### Search over biaxial strain in the (001) plane for a prescribed mean nearest-neighbour distance in Mo2N (I4_1/amd)

The aim is to find the biaxial strain in the (001) plane at which the mean nearest-neighbour distance of Mo2N (I4_1/amd) equals 2.084 Å to within 0.002 Å. Calculations were performed with PET-OMat-S in UPET 0.3.1. Calculations are available only at -1.5, -1, -0.5 and 0 %.

The search starts at 0 %, with a result of 2.117 Å. The result is too high. The side of the next step is fixed by the fact that stretching a crystal usually moves its atoms apart, and the run at -0.5 % gave 2.107 Å. A linear estimate based on the last two runs gives about -1.65 %. Of the available settings, -1.5 % is closest. It yields 2.085 Å. The deviation from the target of 2.084 Å is within the tolerance, and the search ends after three runs.